**Which of the crystals that contain aluminium has the band gap we want**

Among 10 crystals that contain aluminium, I searched for one with a band gap of 0.553 eV, within 0.080 eV. The calculations used WC in FLEUR MaX-R8.1, one candidate per run. Before these calculations, the structures were relaxed with LDA. The mean atomic mass is already known for each candidate. Here it is:

```
candidate	structure	mean atomic mass (u)
AlB3P4	P-43m	22.9
ScAl3N4	P-43m	22.7
AlCu	CsCl type	45.3
AlBP2	P-4m2	24.9
YScAlN3	P3m1	33.8
AlGaIn2O6	P-6m2	42.2
TiAlWC	P-6m2	67.7
TaMnAlPt	F-43m	114.5
GaAlSb2	P-4m2	85.1
ScAlN2	P4/mmm	25.0
```

For crystals that contain aluminium, earlier results link the two properties in opposite directions. Those with a higher mean atomic mass mostly have a smaller band gap. I picked candidates on that basis.

The search began with YScAlN3. That gives 0.202 eV.

The result is below the target. I moved to a crystal with a lower mean atomic mass, ScAl3N4 with 22.7 u. It comes out at 3.200 eV.

The last two results, on a straight line, reach the target at a mean atomic mass near 32.5 u. Among the candidates left, ScAlN2 is nearest with 25.0 u. It comes out at 0.572 eV.

That matches the target of 0.553 eV. The search ends with this crystal, after three runs.